### Which strain along [0001] under uniaxial stress yields the wanted uniaxial stress in Ta2InSnS4 (P-6m2)

At what strain along [0001] under uniaxial stress does the uniaxial stress of Ta2InSnS4 (P-6m2) reach 1.08 GPa, within 0.20 GPa? Calculations with PBEsol in VASP 6.6.1 answer this. Runs are possible only at -1.5, -0.75, +0.75 and +1.5 %.

The first run, at -0.75 %, gives -1.22 GPa.
Current value: too low. Because more stretching needs more tensile stress, we move to +0.75 %. Result: 1.13 GPa.
This is within the tolerance. The search ends.